We search 9 crystals of space group Pmm2 that contain phosphorus for a minimum optical phonon frequency of 73.5 cm⁻¹, within 2.0 cm⁻¹. Each candidate needs its own calculation. These use PET-OMAD-S in UPET. Earlier calculations give the volume per atom of every candidate. These values are listed below.

```
candidate   volume per atom (Å³)
B4SbAs2P                  14.004
AlInAsP                   24.029
Sr3SbP                    39.731
Al7GaAs4P4                21.600
GaInSbP                   26.774
AlGa3Sb2P2                24.120
Al2Ga2PN3                 12.825
Cd3AsP                    24.138
Al2B2PN3                   9.538
```

Earlier results for crystals of space group Pmm2 that contain phosphorus show a trend. Those with a larger volume per atom mostly have a lower minimum optical phonon frequency. We use this to choose the next candidate.

1. First comes Sr3SbP. The calculated minimum optical phonon frequency is 61.3 cm⁻¹.
2. Too low. We move to a smaller volume per atom and choose GaInSbP (26.774 Å³). The result is 56.2 cm⁻¹.
3. GaInSbP did not behave as the rule of thumb predicts. Its result moved away from the target. The volume per atom is only a rough guide. We go on. We are below the target. Next is Al7GaAs4P4, with a smaller volume per atom of 21.600 Å³. Its result is 76.5 cm⁻¹.
4. Draw a straight line through the last two points. It meets the target at a volume per atom of about 22.365 Å³. We take AlInAsP, with 24.029 Å³, which gives 73.6 cm⁻¹.

This crystal meets the tolerance. The search ends after four runs.